The question addressed was which of 9 films that contain silver attains an ionisation energy of 3.0 eV, within 0.1 eV. The ionisation energy was calculated successively for single candidates, using PBE with Quantum ESPRESSO. The candidates are listed below together with their band gap, taken from earlier calculations.

| candidate | crystal structure | film | band gap (eV) |
|---|---|---|---|
| AgPS3(110) | C2/m | 11.3 Å | 1.478 |
| AlAgTeSe(010) | Cc | 13.2 Å | 1.465 |
| Cu3AgO2(0001) | R-3m | 12.3 Å | 0.850 |
| AgSnSe2(11-20) | R-3m | 8.1 Å | 0.370 |
| Ba2AgSb(110) | Heusler | 14.8 Å | 0.242 |
| Na3Ag2Cl5(11-20) | R-3m | 4.0 Å | 3.042 |
| NaAgO(110) | half-Heusler | 4.0 Å | 0.724 |
| AgBiO2(110) | Pmc2_1 | 3.5 Å | 1.847 |
| CuAgBr2(11-20) | P3m1 | 4.2 Å | 1.429 |

Among films that contain silver, a larger band gap has mostly been found together with a higher ionisation energy in earlier results. The choice of the next candidate is guided by this.

The search was started with AgBiO2(110). Its ionisation energy was found to be 4.0 eV. A result above the target was obtained, so Cu3AgO2(0001) was selected, having a smaller band gap of 0.850 eV. The calculation gave 5.3 eV. The result for Cu3AgO2(0001) moved away from the target, contrary to the rule of thumb. The band gap is therefore not the only factor, and the search was continued. Since the last result was too high, a candidate with a smaller band gap was taken. For Ba2AgSb(110) (0.242 eV), 2.9 eV was obtained. This crystal meets the tolerance and is recorded as the result of the search, which required three runs.